**Searching crystals that contain aluminium for a chosen formation energy**

In this example, the question is which of 11 crystals that contain aluminium has a formation energy of −3.00 eV/atom, within 0.10 eV/atom. We calculate the formation energy for one candidate at a time, using SevenNet-l3i5 in SevenNet. The mean atomic mass of each candidate is already known, as listed in the table below.

| candidate | mean atomic mass (u) |
|---|---|
| SrZrAl2O6 (I-42m) | 32.9 |
| La3AlO (Pm-3m) | 91.9 |
| Sc2AlBiO6 (R3) | 42.2 |
| CsAlSiO4 (Pna2_1) | 36.0 |
| ZrAlWC (P3m1) | 78.5 |
| AlGaSb2N4 (Pm) | 49.5 |
| TiAlBi2O6 (P4/mmm) | 58.9 |
| La2ScAlO6 (Fm-3m) | 44.6 |
| AlGaIn2Sb4 (P-4m2) | 101.7 |
| Al2Co3Ru3 (P-6m2) | 66.7 |
| ScAl3O6 (Cm) | 22.2 |

Since earlier results for crystals that contain aluminium show that a higher mean atomic mass mostly comes with a higher formation energy, the mean atomic mass gives us a hint about where to look.

To start, we calculate ScAl3O6 and obtain −3.11 eV/atom.

That falls short, so the next candidate is SrZrAl2O6, with a higher mean atomic mass of 32.9 u. Its result is −2.98 eV/atom.

This is the crystal we were looking for, so the search is finished.